One at a time, 14 crystals of space group P-62m are calculated with PBEsol in VASP until one shows an elastic constant C11 of 338 GPa, within 10 GPa.

Earlier calculations provide the formation energy for every candidate, as collected in the following table.

```json
[
  {"candidate": "CaLiP", "formation energy (eV/atom)": -1.060},
  {"candidate": "HfTiSi", "formation energy (eV/atom)": -0.811},
  {"candidate": "NiRu2", "formation energy (eV/atom)": 0.111},
  {"candidate": "TaPdSi", "formation energy (eV/atom)": -0.612},
  {"candidate": "Pd5Mo", "formation energy (eV/atom)": -0.084},
  {"candidate": "Zr3Al3Cu2Rh", "formation energy (eV/atom)": -0.592},
  {"candidate": "Mg4AsBr3Cl2", "formation energy (eV/atom)": -1.346},
  {"candidate": "Mg4AsCl5", "formation energy (eV/atom)": -1.461},
  {"candidate": "TiTaSi", "formation energy (eV/atom)": -0.669},
  {"candidate": "ThCs2F6", "formation energy (eV/atom)": -3.614},
  {"candidate": "InAg5", "formation energy (eV/atom)": -0.050},
  {"candidate": "ZrPdSi", "formation energy (eV/atom)": -1.038},
  {"candidate": "Sc6GaTe2", "formation energy (eV/atom)": -0.770},
  {"candidate": "Zr3Al3Cu2Pt", "formation energy (eV/atom)": -0.664}
]
```

Earlier results for crystals of space group P-62m show that those with a higher formation energy mostly have a higher elastic constant C11, which guides the choice among these candidates.

Calculated first, Sc6GaTe2 gives 139 GPa.

Since the result is too low, the next candidate has a higher formation energy. This is NiRu2, at 0.111 eV/atom, and it gives 505 GPa.

Taking a straight line through the last two results, a formation energy of about -0.291 eV/atom should meet the target. This makes Pd5Mo, at -0.084 eV/atom, the next choice, and it gives 341 GPa.

Since this is within the tolerance of the target value, this crystal is the one that was looked for, found after three runs.